The goal is the biaxial strain in the (001) plane at which BaSrHf2O6 (P4/mmm) has a volume per atom of 14.4 Å³, to within 0.1 Å³. Runs use PET-OMAD-S in UPET. The calculations can be run at -1.5, -0.75, 0, +0.75 and +1.5 % and at no other settings.

The first run, at 0 %, gives 14.0 Å³. The current result is too low, and stretching a crystal usually gives it more volume. The search therefore moves to +1.5 % and obtains 14.4 Å³. That is close enough to the target of 14.4 Å³, and no further runs are needed.